The question addressed is at which strain along [100] under uniaxial stress the minimum optical phonon frequency of SnSiO4 (Cmmm) reaches 124.3 cm⁻¹, within 1.0 cm⁻¹. This is answered by PBEsol calculations in VASP. The runs are limited to -1.6, -0.8, 0, +0.8 and +1.6 %, and no other settings can be calculated.

A first run was made at −0.8 %, giving 130.5 cm⁻¹.

A second run at +0.8 % was needed, because the value was too high and one run alone gives no direction. It yielded 139.7 cm⁻¹.

A linear estimate from the last two runs places the target near −1.88 %. The closest available setting is −1.6 %, where 125.0 cm⁻¹ was obtained.

The value is accepted, since it falls within the tolerance of the target. The search ends after three runs.